Setting the biaxial strain in the (001) plane to match a wanted maximum zone-centre phonon frequency without LO shift for Ga2SbP (P-4m2)

This search looks for the biaxial strain in the (001) plane that brings the maximum zone-centre phonon frequency without LO shift of Ga2SbP (P-4m2) to 318.71 cm⁻¹ within 0.90 cm⁻¹, using GPAW with PBE+D3(BJ). Only the following settings are available for runs: 0, +1, +2 and +3 %.

To begin, we calculate at 0 %. The result is 331.27 cm⁻¹. With the first run at the end of the range already too high, every remaining candidate lies on one side. The workflow picks +1 % and obtains 325.26 cm⁻¹. Drawing a straight line through the last two points puts the target near +2.1 %. We run at +2 %, the closest setting we can use, and get 318.92 cm⁻¹. This is within the tolerance of the target, so the search stops here.